Using PW91 in GPAW, we calculate the density of 11 crystals of two elements one by one until a value of 6.65 g/cm³, within 0.10 g/cm³, turns up. The table below gives the known mean atomic mass of every candidate.

| candidate | structure | mean atomic mass (u) |
|---|---|---|
| TiO2 | P4_2/mnm | 26.6 |
| CuO | CsCl type | 39.8 |
| CuO | WC type | 39.8 |
| SnO2 | rutile | 50.2 |
| GaSb | I-4m2 | 95.7 |
| MoTe2 | P6_3/mmc | 117.0 |
| ZnO | wurtzite | 40.7 |
| NbW | rock salt | 138.4 |
| CdS | wurtzite | 72.2 |
| SiC | wurtzite | 20.0 |
| CdSe | wurtzite | 95.7 |

For crystals of two elements, earlier results show that the density is mostly higher where the mean atomic mass is higher. We let this guide the search.

The first candidate is SiC, with a density of 3.16 g/cm³. The result is below the target, which points to a crystal with a higher mean atomic mass. For CdS, with a mean atomic mass of 72.2 u, the value obtained is 4.63 g/cm³. That's too low, so next is a crystal with a higher mean atomic mass: MoTe2, at 117.0 u. It gives 7.17 g/cm³. The value is above the target. A lower mean atomic mass is therefore sought, and GaSb (95.7 u) is calculated next, giving 6.59 g/cm³. That matches the target within the tolerance. This crystal is the one we were looking for.